**Which of the crystals that contain tantalum has the wanted transverse speed of sound**

Which of 11 crystals that contain tantalum has a transverse speed of sound of 2.944 km/s, within 0.080 km/s? The transverse speed of sound is calculated with PBEsol in the unnamed plane-wave code, one candidate at a time. The mean atomic mass of each candidate is already known:

```
candidate   structure  mean atomic mass (u)
Hf3Ta5N8         Amm2                    97
Ti3TaAl2N2       P3m1                    51
TaNb2CN2         P3m1                    68
Ta3AgPtW3        Pmmm                   175
TaVC2           P-3m1                    64
Ta3Pd           Pm-3n                   162
TaAlPb2O6       Fm-3m                    72
Ta2Ni          I4/mcm                   140
TaVC2          P4/mmm                    64
TaMo7          P4/mmm                   107
TaFeRu2       Heusler                   110
```

For crystals that contain tantalum, earlier results link a higher mean atomic mass to a lower transverse speed of sound in most cases, which helps pick the next candidate. TaVC2 (P4/mmm) comes first. Its transverse speed of sound is 4.630 km/s. Too high. Next comes Ta2Ni, with a higher mean atomic mass of 140 u. Result: 2.433 km/s. A straight line through the last two results puts the target at a mean atomic mass of about 122 u. TaFeRu2 comes nearest among those left, at 110 u, and gives 2.932 km/s. This is the crystal that was looked for, so the search ends.